For InI (Cmcm), which pressure brings the minimum direct gap to 0.62 eV, within 0.02 eV? We calculate it with LDA, using GPAW 26.7.0. The available runs are at 0, 1, 2, 3 and 4 GPa only.

We start at 3 GPa and get 0.55 eV. Too low, and with a single point the direction is unclear. A second run at 4 GPa gives 0.49 eV. A straight line through the last two runs reaches the target at about 1.8 GPa. The nearest available setting is 2 GPa, and it gives 0.62 eV. That lands within the tolerance around the target 0.62 eV, and we stop.

For reference, the table collects all runs from above in the order they were carried out.

| pressure (GPa) | minimum direct gap (eV) |
|---|---|
| 3 | 0.55 |
| 4 | 0.49 |
| 2 | 0.62 |